### Identifying a crystal with a required maximum atomic spin moment among crystals that contain palladium

Which of 14 crystals that contain palladium has a maximum atomic spin moment of 2.74 μB within 0.10 μB? To answer this, candidates were calculated one after another using LDA as implemented in FLEUR. Prior to these calculations, the geometries were optimised with PBEsol.

The following table lists, for each candidate, the density of states near the Fermi level established in earlier calculations.

```
candidate           DOS within 0.2 eV of the Fermi level (states/eV per atom)
FePdPt2 (P4/mmm)                                                         1.27
Ni2Pd (P-3m1)                                                            1.73
Fe2PdRu (Pmmm)                                                           1.21
FePd3 (Cu3Au type)                                                       1.01
MnPd3 (Cu3Au type)                                                       1.12
NiPd (P6/mmm)                                                            1.82
Fe3PdN (Pm-3m)                                                           1.19
FeNiPd2 (P2/m)                                                           1.04
MnFeNi3Pd3 (P2/m)                                                        0.76
FePd6Pt (P4/mmm)                                                         1.23
CoPd (R-3m)                                                              1.12
NiAuPd2 (P3m1)                                                           1.52
MnFePd6 (Fm-3m)                                                          0.88
CoPd5 (C2/m)                                                             1.39
```

The choice of the next candidate draws on earlier results for crystals that contain palladium, in which a higher density of states near the Fermi level was mostly accompanied by a smaller maximum atomic spin moment.

For FePd6Pt, taken first, the result is 3.16 μB. This is too high, so a crystal with a higher density of states near the Fermi level was chosen next: CoPd5, with a density of states near the Fermi level of 1.39 states/eV per atom. It gives 2.09 μB. The last two results, connected by a straight line, point to a density of states near the Fermi level of around 1.29 states/eV per atom. Of those remaining, FePdPt2 lies nearest at 1.27 states/eV per atom and yields 3.10 μB. Although the rule guiding the search, combined with the results of three runs, indicates that the desired crystal should have a density of states near the Fermi level of between 1.27 states/eV per atom and 1.39 states/eV per atom, none of the candidates still to be tried lies in that range, and the search therefore ends here. The value closest to the target of 2.74 μB was 3.10 μB, for FePdPt2.